For BN (zinc blende), we search for the share of N replaced by P that gives a density of 3.11 g/cm³ within 0.03 g/cm³. The calculations use GFN1-xTB in tblite. The available settings are 0, 25, 50, 75 and 100 %, and no others.

The first run, at 100 %, gives 2.90 g/cm³.

A first result below the target at the outermost setting leaves only one direction open. The search therefore turns to 50 % and finds 3.12 g/cm³.

The result of 3.12 g/cm³ at 50 % satisfies the target, and we end the search after two runs.

Between the runs, the value of exactly 3.11 g/cm³ corresponds to about 52.3 %.